# Selecting from crystals that contain sulfur on the basis of minimum direct gap

Here 12 crystals that contain sulfur are searched for a minimum direct gap of 2.7 eV, within 0.1 eV, with one candidate at a time calculated by PBEsol0 in VASP 6.6.1. Prior to the calculations, PBE+D3(BJ) was used to relax the crystal structures. Already known for each candidate is the mean atomic mass, given in the following table.

```
candidate	mean atomic mass (u)
SiS2 (I-42d)	30.74
Sn4Se3S5 (P3m1)	72.67
SiS2 (P2_1/c)	30.74
In4Te2SeS (P3m1)	103.19
HfSeS (P-3m1)	96.51
Al4Te2SeS (P3m1)	59.27
Ga4TeSe2S (P3m1)	74.56
SiS2 (Ibam)	30.74
BiSbS3 (P2_1/m)	85.38
In4TeSe2S (P3m1)	97.11
SiS2 (Pa-3)	30.74
TiSnS4 (P-3m1)	49.14
```

Earlier results for crystals that contain sulfur show that those with a higher mean atomic mass mostly have a smaller minimum direct gap, which guides the choice among these candidates.

First comes SiS2 (Ibam), with a minimum direct gap of 4.8 eV.

With the result above the target, Sn4Se3S5 is chosen for its higher mean atomic mass of 72.67 u. It gives 2.1 eV.

On a straight line through the two latest results, the target lies near a mean atomic mass of 63.35 u. Among the remaining candidates, Al4Te2SeS (59.27 u) is closest and yields 2.7 eV.

The crystal thus meets the target within the tolerance, and the search ended.